**Screening crystals of three elements by Debye temperature**

Which of 8 crystals of three elements has a Debye temperature of 348.9 K, within 9.0 K? I calculate the Debye temperature with r2SCAN in the unnamed code, one candidate at a time.

The table gives the mean nearest-neighbour distance of each candidate, taken from earlier calculations.

| candidate | structure | mean nearest-neighbour distance (Å) |
|---|---|---|
| TaNbMo2 | Cmm2 | 2.7141 |
| GaNi5P | P4/mmm | 2.3008 |
| RuSiGe | P4/nmm | 2.4187 |
| TiAgPt2 | P-6m2 | 2.7163 |
| Al3CoRh | P3m1 | 2.4568 |
| ScAl3N4 | P-43m | 1.9330 |
| TiWN | P3m1 | 2.0873 |
| TaNbW2 | P4/mmm | 2.7943 |

I chose candidates with this in mind: among crystals of three elements, earlier results show that the Debye temperature is mostly lower where the mean nearest-neighbour distance is larger. For RuSiGe, the first candidate, I get 467.4 K. The result is too high. I move to a larger mean nearest-neighbour distance and try TaNbMo2 (2.7141 Å), which gives 343.6 K. This is the crystal I was looking for.